Tuning the uniaxial stress of AlGa3O6 (Cm) by strain along [010] under uniaxial stress

The target is a uniaxial stress of 4.5 GPa for AlGa3O6 (Cm), to within 0.5 GPa. The setting varied is strain along [010] under uniaxial stress, and each run uses PET-MAD-S 1.6+D3(BJ) in UPET 0.3.1. Of all possible settings, only -2, -1, +1 and +2 % are covered by calculations.

Starting at −1 % yields −3.1 GPa. So far the result is too low, and more stretching needs more tensile stress. The search therefore moves to +2 %, which gives 5.6 GPa. The target now lies between the results at −1 % and +2 %, so the next run is at +1 %, between them. It gives 2.9 GPa. No setting meets the target. Neighbouring settings +1 % and +2 % give results on either side of 4.5 GPa, both outside the tolerance. Of the two, +2 % comes closest with 5.6 GPa, and a linear interpolation places the target at about +1.6 %.